**Finding the pressure that gives MgB2 (P6/mmm) a chosen c-axis Drude plasma energy**

Using PW91 in VASP 6.6.1, we look for the pressure that brings the c-axis Drude plasma energy of MgB2 (P6/mmm) to 7.060 eV, within 0.020 eV. The set of allowed settings is limited to 0, 3, 6 and 9 GPa.

A first calculation at 0 GPa yields 6.783 eV. The first run used a setting at one end of the range, and its value came out too low. Only settings on one side remain, so the next run uses 3 GPa. It gives 6.902 eV. The last two runs define a straight line, which crosses the target at about 7.0 GPa. At 6 GPa, the nearest available setting, the result is 7.010 eV. We are closer now, but not yet there. Going further in the same direction, to 9 GPa, yields 7.119 eV. Neither 6 GPa nor 9 GPa gives a result within the tolerance, although 7.060 eV lies between their results and no setting exists between them. Of the two, 6 GPa is closer, with 7.010 eV. If we draw a straight line between the two results, it meets the target at about 7.4 GPa.